# Searching films with (010) faces that contain nitrogen for a wanted electron affinity

We looked for a crystal among 11 films with (010) faces that contain nitrogen whose electron affinity is 4.314 eV, within 0.050 eV, calculating one candidate at a time using HSE06@PBE in GPAW. The geometries used here come from an earlier relaxation with PBE, not with the method that produced the tabulated values. The table lists the band gap of the candidates, as obtained in earlier calculations.

| candidate | crystal structure | film | band gap (eV) |
|---|---|---|---|
| AlGa2P2N(010) | – | 7 Å, P at the surface | 2.547 |
| GaInN2(010) | Pmc2_1 | 11.8 Å | 1.279 |
| Ga3InN4(010) | Cm | 8.3 Å | 2.102 |
| Si2GeN4(010) | P2_1/m | 6.0 Å | 2.797 |
| Ga2InN3(010) | Imm2 | 20.0 Å | 1.635 |
| GaAl3N4(010) | Cm | 6.3 Å | 3.729 |
| ZnGeN2(010) | Pna2_1 | 9.7 Å | 2.806 |
| Ge2SiN4(010) | P2_1/m | 7.6 Å | 2.110 |
| AlGaIn2N4(010) | Cm | 6.7 Å | 1.946 |
| ZnSiN2(010) | Pna2_1 | 9.5 Å | 3.817 |
| Ga3AlN4(010) | Cm | 6.4 Å | 3.191 |

Earlier results for films with (010) faces that contain nitrogen show that those with a larger band gap mostly have a smaller electron affinity. This guides the choice of the next candidate. The search begins with Ga2InN3(010), which gives 4.974 eV. That is too high, so a crystal with a larger band gap comes next: AlGa2P2N(010), with a band gap of 2.547 eV. It gives 3.502 eV. A straight line through the last two results puts the target at a band gap of about 2.044 eV. Of the crystals left, Ga3InN4(010) comes nearest (2.102 eV), and it gives 4.290 eV. That settles it. This crystal is the one looked for, after three runs in total.